Our aim is a crystal with a maximum zone-centre phonon frequency without LO shift of 850 cm⁻¹, within 20 cm⁻¹, among 12 crystals that contain germanium. We calculate candidates one after the other with MACE-MPA-0 in MACE. The candidates and their mean nearest-neighbour distances, known from earlier calculations, appear in the table.

```
candidate,mean nearest-neighbour distance (Å)
Ge9Sn (R3m),2.4895
Pd3RuSi3Ge (R3),2.5073
HfSiGe2O8 (Cmmm),1.8759
Co3PdSi3Ge (Pm),2.3053
Hf4Ni7Ge6 (Im-3m),2.5321
Ni3Si2Ge (Pmmn),2.3668
TaW2Si5Ge (Cm),2.6319
VCo3Ni2SiGe2 (Pm),2.3354
MgZnGeO4 (Imma),1.9563
MnPtGe (P4_2/mmc),2.6163
SrTi2GeO6 (P4/mmm),2.1185
Ti2Ni2SiGe (Pmn2_1),2.4276
```

The search relies on earlier results for crystals that contain germanium, in which a larger mean nearest-neighbour distance mostly comes with a lower maximum zone-centre phonon frequency without LO shift.

The search begins with Pd3RuSi3Ge. Its maximum zone-centre phonon frequency without LO shift is 279 cm⁻¹. The last value lies below the target, so the next candidate needs a smaller mean nearest-neighbour distance. We choose HfSiGe2O8 (1.8759 Å), which gives 852 cm⁻¹. This crystal meets the criterion, and the search closes.